Question: at which strain along [100] under uniaxial stress does the minimum direct gap of ZrHfSi2O8 (I-4m2) reach 4.95 eV, within 0.01 eV? Calculations with PBE in VASP 6.6.1 answer it. Settings are limited to -1.2, 0, +1.2 and +2.4 %.

The first run, at +2.4 %, gives 4.88 eV.

The opening run took the outermost setting and fell short of the target. This leaves a single direction open. Moving to +1.2 % gives 4.94 eV. The result is within tolerance, which ends the search after two runs.